Which of 10 crystals of space group I4_1/amd that contain oxygen has a lattice parameter a of 7.317 Å, within 0.070 Å? The lattice parameter a is calculated with PBE+U in VASP, one candidate at a time.

Below, the known mean atomic mass of each candidate is listed:

```
candidate	mean atomic mass (u)
TmVO4	47.3
EuAg2O2	79.9
V2Hg2OF6	57.6
Cr2SbO5	38.2
Ni2AsO5	34.0
Ni2Tc2O7	38.5
Ni2PO5	28.5
TiFe2O4	31.9
Gd2Ru2O7	57.1
Ni2SbO5	39.9
```

Earlier results for crystals of space group I4_1/amd that contain oxygen show that those with a higher mean atomic mass mostly have a larger lattice parameter a, and this guides the choice.

1. First, Cr2SbO5 is calculated, giving 5.895 Å.
2. With the value below the target, V2Hg2OF6 is chosen for its higher mean atomic mass of 57.6 u. It yields 7.717 Å.
3. The last two results, joined by a straight line, point to a mean atomic mass of about 53.3 u. Of those left, Gd2Ru2O7 with 57.1 u is nearest. It yields 7.283 Å.

The search among the candidates therefore ends with this crystal, whose result lies within the tolerance.